Find the biaxial strain in the (0001) plane that brings the strain normal to the plane of La (hcp) to 0.50 % within 0.10 %. Calculations use revPBE+D3(BJ) in CP2K 2026.2. Restrict the search to -1.6, -0.8, +0.8 and +1.6 %, since these are the only settings at which runs can be carried out.

At +1.6 % the result is -1.11 %. The current result is too low. Given that a crystal that is stretched in a plane usually gets thinner across it, +0.8 % is the sensible next choice, and it yields -0.52 %. Linearly, the target would lie at about -0.58 %. The closest setting available is -0.8 %. It gives 0.45 %. That lies within the tolerance, and the search is complete after three runs.